## On the strain along [0001] under uniaxial stress at which Er2Al3Cu (R-3m) attains a set uniaxial stress

For Er2Al3Cu (R-3m), the strain along [0001] under uniaxial stress is varied until the uniaxial stress equals −0.805 GPa within 0.200 GPa. All runs use SevenNet-0 in SevenNet 0.13.0. No settings other than -1.6, -0.8, +0.8 and +1.6 % are available for runs.

At +1.6 %, the first result is 1.476 GPa. So far the result is too high. It is known that more stretching needs more tensile stress. The next setting was therefore +0.8 %, which gave 0.752 GPa. A straight line through the two latest results meets the target at about −0.92 %. The setting −0.8 % is taken as nearest and gives −0.774 GPa. The target of −0.805 GPa is met within the tolerance. The search is complete after three runs.